To find the biaxial strain in the (001) plane that brings the effective hole mass of HBr (Cmc2_1) to 1.096 mₑ (within 0.009 mₑ), I ran a series of rev-vdW-DF2 calculations with VASP 6.6.1. For this one, runs can be done at -2.4, -1.2, 0, +1.2 and +2.4 % and nowhere in between.

I started at 0 %, which gives 1.179 mₑ. Too high, but a single run doesn't show the trend. A second run at −1.2 % gives 1.135 mₑ.

The linear estimate through the last two runs is about −2.3 %. Running the nearest setting, −2.4 %, gives 1.094 mₑ. That meets the target within the tolerance, and the search ends here.